This search concerns 11 crystals that contain iron, of which one with a density of states near the Fermi level within 0.020 states/eV per atom of 0.627 states/eV per atom is to be found. Each candidate is evaluated separately in VASP 6.6.1 with PBEsol.

For each candidate, the mean nearest-neighbour distance has been obtained in earlier calculations. These values are listed here.

| candidate | mean nearest-neighbour distance (Å) |
|---|---|
| LaFeO3 (Imma) | 2.0287 |
| Fe3Pt (R-3m) | 2.5010 |
| InFePb (Ima2) | 2.7474 |
| FeCo2NiB4 (Amm2) | 1.9459 |
| FeBiBr (Pmn2_1) | 2.5400 |
| LaFeGe3 (I4mm) | 2.4532 |
| In2FeF4 (I4/mmm) | 2.2361 |
| Mn3Zn4Fe (P4/mmm) | 2.5877 |
| AlFe2Ir (P4/mmm) | 2.5534 |
| HfFeNO (R3m) | 2.1144 |
| FePd3 (Pmmm) | 2.6653 |

Among crystals that contain iron, a larger mean nearest-neighbour distance has mostly been found together with a higher density of states near the Fermi level in earlier results, and the search is guided accordingly.

Starting with LaFeGe3, a value of 0.493 states/eV per atom was obtained. As the last result is too low, Mn3Zn4Fe, with a larger mean nearest-neighbour distance (2.5877 Å), was calculated next and gave 0.635 states/eV per atom. This is within the tolerance of the target, so this crystal is the one sought, and the search was ended after two runs.